Selecting one of the crystals that contain lanthanum by its effective hole mass

The aim of this search is an effective hole mass of 0.50 mₑ within 0.06 mₑ among 13 crystals that contain lanthanum. The effective hole mass of each candidate was calculated individually with r2SCAN in VASP 6.6.1. The table below gives the band gap of every candidate, taken from earlier calculations.

\begin{tabular}{lrr}
\hline
candidate & structure & band gap (eV) \\
\hline
LaAl4Bi3O12 & Im-3m & 2.94 \\
LaSc2SbO6 & R32 & 1.34 \\
LaCuTeO & P4/nmm & 1.51 \\
La2YSc3O9 & P4/mmm & 3.10 \\
KLaZrSnO6 & P-42\_1m & 3.59 \\
LaYNb2O8 & P2 & 3.84 \\
LaScCdO4 & I4mm & 1.29 \\
La3AgSiS7 & P6\_3 & 2.26 \\
La3BiCl4O4 & I4mm & 4.44 \\
NaLi2LaP2 & P-3m1 & 1.04 \\
La2ZrPbO6 & R32 & 2.09 \\
La2LuAlO6 & C2/m & 4.26 \\
LaAlAg2O4 & C2/m & 1.79 \\
\hline
\end{tabular}

To choose among the candidates, I relied on earlier results for crystals that contain lanthanum: in these, the effective hole mass is mostly larger where the band gap is larger. For the first candidate, La2ZrPbO6, the calculation gives 2.24 mₑ. Because this is too high, I picked NaLi2LaP2 next, with a smaller band gap (1.04 eV). The calculation yields 0.48 mₑ. With this result, the crystal meets the target value 0.50 mₑ, and no further candidates were needed.